The question here: at what share of B replaced by In does the maximum zone-centre vibration frequency of BN (zinc blende) reach 1161 cm⁻¹, within 30 cm⁻¹? We answer it with PBEsol calculations in VASP. Only the settings 0, 25, 50, 75 and 100 % can actually be computed here.

At 100 %, the first result is 561 cm⁻¹.
We started at the edge of the range and landed too low. From here the search can only go one way, so we try 50 %. This gives 881 cm⁻¹.
Drawing a straight line through the last two results, we expect the target at about 6 %. At 0 %, the nearest setting we can use, the result is 1151 cm⁻¹.
That meets the target, so we stop after three runs.